Screening crystals of space group P3m1 for a target effective electron mass

Which of 13 crystals of space group P3m1 has an effective electron mass of 1.23 mₑ, within 0.02 mₑ? The candidates were calculated one at a time with PW91 in FLEUR to answer this. The geometries were taken from an earlier relaxation with PBEsol.

Previous calculations supply the band gap for all candidates, listed in the table that follows.

<table>
<tr><th>candidate</th><th>band gap (eV)</th></tr>
<tr><td>ZnPbTeSe</td><td>0.6</td></tr>
<tr><td>GaInN2</td><td>0.4</td></tr>
<tr><td>MgZn2CdO4</td><td>0.5</td></tr>
<tr><td>InAlSb2</td><td>0.4</td></tr>
<tr><td>InAlN2</td><td>1.0</td></tr>
<tr><td>ZnHgS2</td><td>0.5</td></tr>
<tr><td>MgZnPbS3</td><td>0.7</td></tr>
<tr><td>MgZnCdS3</td><td>0.8</td></tr>
<tr><td>Zn2TeSe</td><td>0.5</td></tr>
<tr><td>MgZnCd2S4</td><td>1.6</td></tr>
<tr><td>AlBN2</td><td>4.2</td></tr>
<tr><td>LaLuO3</td><td>4.1</td></tr>
<tr><td>HgPbS2</td><td>0.7</td></tr>
</table>

Among crystals of space group P3m1, a larger band gap has mostly gone along with a larger effective electron mass in earlier results, which served as a guide in this search. InAlSb2 is taken first, and its effective electron mass comes to 0.04 mₑ. Since the result lies below the target, the next candidate has a larger band gap. It is LaLuO3, at 4.1 eV, and it gives 1.22 mₑ. That matches 1.23 mₑ within the tolerance, so this crystal is the one being looked for.